# Log: volume per atom of Zn5CdS6 (Cm) as a function of biaxial strain in the (100) plane

Question for this entry: at which biaxial strain in the (100) plane does the volume per atom of Zn5CdS6 (Cm) come to 21.097 Å³ (within 0.030 Å³)? I answer it with PBE runs in VASP. My runs have to be done at one of 0, +0.8, +1.6 and +2.4 %.

The first run, at +2.4 %, gives 21.711 Å³. So far the result is too high. I know that stretching a crystal usually gives it more volume, so the next setting to try was +0.8 %. It gave 21.308 Å³.

A straight line through the last two runs reaches the target at about -0.04 %. The nearest setting available is 0 %, which gives 21.110 Å³. Close enough to 21.097 Å³. Search done.